We wish to determine the biaxial strain in the (111) plane that brings the minimum direct gap of Cs2AgSbCl6 (Fm-3m) to 3.18 eV, to within 0.01 eV. The calculations are made in GPAW with HSE06@PBE. The geometry of each crystal was fixed in advance by a relaxation with r2SCAN. Only the settings 0, +1.2, +2.4 and +3.6 % are available for the calculations.

We begin at +1.2 % and obtain 3.31 eV. The result exceeds the target. With only one point, the right direction is unknown, so a second calculation follows at +3.6 %. It gives 3.18 eV. This is within the tolerance of the target, so the search ends here after two runs.